Which thickness of a hydrogen-capped film with (001) faces brings the minimum direct gap of SiGe (C2/c) to 1.129 eV, within 0.060 eV, was established by successive PBE calculations with VASP 6.6.1. All calculations start from geometries that had been relaxed with PBEsol. Calculations are available only at 5.6, 8.3, 11.1 and 13.9 Å, so the search is confined to these settings.

A first run at 5.6 Å produces 2.157 eV. With the first run placed at one end of the range of settings and its result too high, the remaining candidates all lay on one side, and the following run, at 8.3 Å, gave 1.438 eV. Since the change was in the right direction but too small, a run at 11.1 Å follows, which gives 1.155 eV. That result falls within the tolerance, which brought the search to an end.

The runs described above are listed in the following table in the order in which they were carried out.

| thickness (Å) | minimum direct gap (eV) |
|---|---|
| 5.6 | 2.157 |
| 8.3 | 1.438 |
| 11.1 | 1.155 |